The aim of this search is to find the strain along [001] under uniaxial stress at which the volume per atom of ZnGeAs2 (I-42d) reaches 23.28 Å³, within 0.01 Å³. Each setting is checked by a calculation with PBE in VASP 6.6.1. Runs are possible only at the following settings: -3, -2, -1 and 0 %.

A first calculation at 0 % yields 23.53 Å³. The value obtained so far is too high. Because stretching a crystal usually gives it more volume, the search moves to -1 %, which gives 23.45 Å³. The linear estimate from the last two runs is about -3.1 %. Taking the nearest available setting, -3 %, the calculation gives 23.28 Å³. The value is close enough to the target, and the workflow ends the search at this point.